Finding a crystal with a chosen maximum zone-centre phonon frequency without LO shift among crystals of space group P4/mmm that contain nitrogen

The question in this section is which of 10 crystals of space group P4/mmm that contain nitrogen has a maximum zone-centre phonon frequency without LO shift of 507 cm⁻¹, to within 10 cm⁻¹. The maximum zone-centre phonon frequency without LO shift was calculated one candidate at a time with SevenNet-0 in SevenNet 0.13.0.

The mean atomic mass of each candidate is already known and is listed in the table below.

| candidate | mean atomic mass (u) |
|---|---|
| Sr6TeCN2 | 69.3 |
| HfV3N4 | 48.4 |
| Zr2SN | 57.1 |
| ZrHfCN | 73.9 |
| ZrTiCN | 41.3 |
| HfTiN2 | 63.6 |
| Zr2TeN | 81.0 |
| Cd3BN3 | 55.7 |
| Mn6PtRuN2 | 65.4 |
| Zr2SeN | 68.9 |

The choice of candidates was guided by earlier results for crystals of space group P4/mmm that contain nitrogen, in which a higher mean atomic mass is mostly accompanied by a lower maximum zone-centre phonon frequency without LO shift.

First, HfV3N4 was calculated, and the result is 611 cm⁻¹. The value is above the target, so the next candidate has a higher mean atomic mass. This is Cd3BN3 (55.7 u), which gives 1798 cm⁻¹. Cd3BN3 gives a result further from the target, which goes against the rule of thumb and shows that the mean atomic mass is not all that counts. The search continues below. Since the result is too high, I moved to Zr2TeN, whose mean atomic mass is higher at 81.0 u, and this gives 336 cm⁻¹. The last two results give a linear estimate of about 78.0 u for the mean atomic mass. Among those left, ZrHfCN comes nearest at 73.9 u, and its result is 507 cm⁻¹. As this falls within the tolerance, this crystal is the one sought, and no further crystals were examined.